## Finding the pressure that gives CsSnI2Cl (P4/mmm) a chosen density

The task is to find the pressure at which CsSnI2Cl (P4/mmm) has a density of 4.277 g/cm³, within 0.040 g/cm³. Calculations with PBE, run in VASP, provide the answer. The available runs cover 0, 1, 2 and 4 GPa and nothing in between.

The first run, at 0 GPa, gives 3.993 g/cm³. It is known that pressure raises the density. With the current value too low, the search moves to 1 GPa and obtains 4.202 g/cm³.

Since the last step helped but fell short, the next run is at 2 GPa, further in the same direction. It returns 4.381 g/cm³. The search ends without a match. The target, 4.277 g/cm³, falls between the results for 1 GPa and 2 GPa, two adjacent settings, yet both miss it by more than the tolerance. The nearest result is 4.202 g/cm³, from 1 GPa. Drawing a straight line between the two results puts the target at roughly 1.4 GPa.